The task is to find the share of As replaced by Sb that gives AlInAsP (Pmm2) a density of 4.43 g/cm³ within 0.01 g/cm³. Each run is a PBE calculation in the unnamed code. The set of possible settings is fixed: 0, 33.3, 66.7 and 100 %.

The first run, at 0 %, gives 4.15 g/cm³.

The first result, taken at the outermost setting, was under the target. The search can only move one way from there, so 66.7 % followed, giving 4.33 g/cm³.

The last step helped but did not go far enough. At 100 %, further in the same direction, the result is 4.43 g/cm³.

The value is acceptably close to 4.43 g/cm³, so no further runs are needed.